Which of 11 sheets that contain selenium has an ionisation energy of 5.76 eV, within 0.04 eV? We calculate the ionisation energy for one candidate at a time with PBE+D3(BJ) in Quantum ESPRESSO. The table below lists the mean nearest-neighbour distance of each candidate from earlier calculations.

```
candidate                     form  mean nearest-neighbour distance (Å)
BiSbTe2Se             single layer                               3.0086
InBiSe3               single layer                               2.7707
InCuP2Se6                 2 layers                               2.2797
BiSbTeSe2             single layer                               2.8990
GaInSeS                   2 layers                               2.5100
SnSeS                     3 layers                               2.6440
ZnBi2Se4              single layer                               2.7733
Bi2TeSe2   turned 180°, Se over Te                               2.9424
Sb2TeSeS                  2 layers                               2.8255
GeSnSe4               single layer                               2.6104
Sb2SeSI2              single layer                               2.7533
```

Earlier results for sheets that contain selenium show that those with a larger mean nearest-neighbour distance mostly have a lower ionisation energy. This guides the choice of the next candidate.

For GeSnSe4, the first candidate, the calculation gives 5.71 eV.

The result falls short of the target. We pick a crystal with a smaller mean nearest-neighbour distance, GaInSeS at 2.5100 Å, and obtain 5.77 eV.

The calculation for GaInSeS gives 5.77 eV, which meets the target. In total the search needed two runs.